### A target Fermi velocity among crystals that contain nitrogen

The question is which of 12 crystals that contain nitrogen has a Fermi velocity of 2.6 ×10⁵ m/s, within 0.3 ×10⁵ m/s. We calculate the Fermi velocity with r2SCAN in Quantum ESPRESSO 7.5, one candidate at a time. Just so it's clear, the relaxation of the structures was done earlier, with LDA. For each candidate the mean atomic mass is already available, as listed below.

```
candidate	mean atomic mass (u)
TiCrCN (P4/mmm)	31
TiMoCN (P3m1)	42
TiMoN2 (P-3m1)	43
ZrN (rock salt)	53
HfMoCN (P3m1)	75
HfN (rock salt)	96
TiN (rock salt)	31
WN (wurtzite)	99
CrN (rock salt)	33
ZrMoN2 (P-3m1)	54
WN (NiAs type)	99
HfMoN2 (P-3m1)	76
```

So for crystals that contain nitrogen, the earlier results suggest a rule: when the mean atomic mass is higher, the Fermi velocity is mostly higher too. We use that to pick candidates.

Let's begin with TiMoCN. Its Fermi velocity is 3.2 ×10⁵ m/s. We're over the target, so the next candidate should have a lower mean atomic mass. CrN has 33 u, and it comes out at 2.6 ×10⁵ m/s. This result falls within the tolerance, which makes this crystal the one being looked for.